Calculations with HSE06 in VASP 6.6.1 are used to identify which of 12 crystals that contain aluminium has a minimum direct gap of 1.8 eV, within 0.2 eV. The candidates are treated one at a time. The calculations were performed on structures relaxed beforehand with LDA. The known mean atomic masses of the candidates are listed in the table below.

```
candidate           mean atomic mass (u)
AlGa3In2Sb6 (P3m1)                  99.7
AlN (wurtzite)                      20.5
AlGaSbAs (P3m1)                     73.3
AlP (zinc blende)                   29.0
GaAlSb2 (P3m1)                      85.1
AlAgSeS (R3m)                       61.5
LaScAl2O6 (R32)                     33.4
AlGa4As3P2 (R3m)                    59.3
Al2AsP (P3m1)                       40.0
Al3SbAsP (Imm2)                     51.4
Cs2NaAlF6 (Fm-3m)                   43.0
Al5GaN6 (P31m)                      24.1
```

Earlier results for crystals that contain aluminium show that those with a higher mean atomic mass mostly have a smaller minimum direct gap. This guides the choice of candidates.

The first crystal calculated is AlGa3In2Sb6, with the result 0.6 eV. This is too low, so a crystal with a lower mean atomic mass is taken next: AlGaSbAs, whose mean atomic mass is 73.3 u. It gives 1.1 eV. A straight line through the last two results puts the target at a mean atomic mass of about 36.3 u. Of those left, LaScAl2O6 comes nearest (33.4 u), and it gives 5.7 eV. A straight line through the last two results puts the target at a mean atomic mass of about 67.2 u. Of the remaining candidates, AlAgSeS comes nearest (61.5 u), and it gives 0.5 eV. A straight line through the last two results puts the target at a mean atomic mass of about 54.5 u. Al3SbAsP comes nearest among those left, at 51.4 u. It gives 1.9 eV. This crystal is the one looked for, and no further candidates need to be examined.